Reaching a target volume per atom for SiO2 (I-42d) by adjusting the biaxial strain in the (100) plane

We want the volume per atom of SiO2 (I-42d) to equal 15.5 Å³, within 0.1 Å³. The setting we vary is the biaxial strain in the (100) plane. Each run is an r2SCAN calculation in VASP. Only the following settings can be chosen for a run: -2.4, -1.2, 0, +1.2 and +2.4 %.

We begin at 0 %. The first run gives 15.0 Å³.

The current value is too low. Here the physics helps, since stretching a crystal usually gives it more volume. The next setting is therefore +1.2 %. It gives 15.5 Å³.

This value lies within the tolerance. The search ends after two runs.